Which of 13 crystals with the zinc-blende structure has a lattice parameter a of 6.444 Å, within 0.090 Å? The lattice parameter a is calculated for one candidate at a time with PBEsol in the unnamed code. The mean atomic mass of each candidate is already known and listed below.

\begin{tabular}{lr}
\hline
candidate & mean atomic mass (u) \\
\hline
InBi & 162 \\
GaP & 50 \\
LuN & 94 \\
InSb & 118 \\
BiB & 110 \\
HgS & 116 \\
LiH & 4 \\
KF & 29 \\
BAs & 43 \\
CaO & 28 \\
LiF & 13 \\
HgO & 108 \\
YAs & 82 \\
\hline
\end{tabular}

Previous work on crystals with the zinc-blende structure shows that their mean atomic masses and lattice parameters a mostly increase together, which guides the selection.

1. The first candidate is InBi, with a lattice parameter a of 6.722 Å.
2. The result is above the target. We turn to InSb, whose mean atomic mass is lower at 118 u, and obtain 6.520 Å.

Its value matches the target of 6.444 Å within the tolerance, so this is the crystal the search looked for.